## Finding the pressure that gives LiGa2Pd (Heusler) a chosen volume per atom

Let me now determine at which pressure the volume per atom of LiGa2Pd (Heusler) equals 12.645 Å³ to within 0.080 Å³. I calculate it with r2SCAN, running the unnamed code. My calculations are limited to the following settings: 0, 5, 10 and 15 GPa.

I begin at 0 GPa, which gives 14.242 Å³. The value so far is too high. Since pressure lowers the volume per atom, I move to 5 GPa, which gives 13.613 Å³. The linear estimate from the last two runs is about 12.7 GPa. The nearest setting I can use is 15 GPa, and there I obtain 12.686 Å³. The result lies within the tolerance of the target, so I am done after three runs.